### Choice of strain along [100] under uniaxial stress to reach a specified band gap for In2CuAuO4 (C2/m)

Using VASP with PBEsol, a series of runs is made to locate the strain along [100] under uniaxial stress at which the band gap of In2CuAuO4 (C2/m) matches 0.192 eV to within 0.009 eV. Only the settings -2.4, -1.6, -0.8 and 0 % are available for these runs.

Starting at 0 % yields 0.169 eV. Next is -0.8 %, which gives 0.214 eV. It was chosen because the first run, at an extreme of the range, gave a value below the target, so only one side of the range was left to search. Between the adjacent settings -0.8 % and 0 % the result crosses 0.192 eV, but neither result is within tolerance, so no available setting qualifies. The closest is -0.8 % (0.214 eV). Interpolating linearly between them gives an estimate of about -0.41 %.